# Finding the share of Cd replaced by Zn that gives Cd2TeSe (P3m1) a desired lattice parameter c

At which share of Cd replaced by Zn does the lattice parameter c of Cd2TeSe (P3m1) come to 7.0532 Å, within 0.0200 Å? We settle this by calculations with Stillinger-Weber in LAMMPS 22 Jul 2025. Calculations are available only at the following settings: 0, 33.3, 50, 83.3 and 100 %.

At 100 %, the first run gives 6.8454 Å. The opening run was placed at the edge of the range of settings. Its result fell short of the target, which leaves only the settings on one side to explore. Moving to 50 % gives 7.0441 Å. Since this agrees with 7.0532 Å within the tolerance, the search is complete after two runs.